### Finding the pressure that gives BeCdNCl (P3m1) a chosen density

Which pressure gives BeCdNCl (P3m1) a density of 4.7 g/cm³? A result within 0.1 g/cm³ counts as a hit. Runs are made with LDA in Quantum ESPRESSO. The runs are limited to 0, 5, 10 and 20 GPa.

The first run is at 20 GPa. It gives 5.4 g/cm³.

The result so far is too high. We know that pressure raises the density. So the next run uses 10 GPa. It gives 4.9 g/cm³.

The last two runs give a linear estimate of about 6.0 GPa. The nearest available setting is 5 GPa. There we get 4.7 g/cm³.

The tolerance is met. The search took three runs in total.